The target is a mean nearest-neighbour distance of 2.106 Å ± 0.002 Å for BaSr2Ti2SnO9 (P3m1). The biaxial strain in the (11-20) plane is varied, and each setting is evaluated with PBE in VASP 6.6.1. Calculations are available only at 0, +1, +2 and +3 %.

At 0 %, the first calculation yielded 2.146 Å. A value that was too high was obtained with the first run, which used an extreme setting. Settings on one side only are left to be tried. +2 % was run next and yielded 2.116 Å. From a straight line through the last two points, the target is expected at approximately +2.7 %, so the nearest available setting, +3 %, was used next, giving 2.107 Å. This is within the tolerance of the target, and the search was ended after three runs.

The following table collects every run described in this section, ordered as they were made.

| strain (%) | mean nearest-neighbour distance (Å) |
|---|---|
| 0 | 2.146 |
| 2 | 2.116 |
| 3 | 2.107 |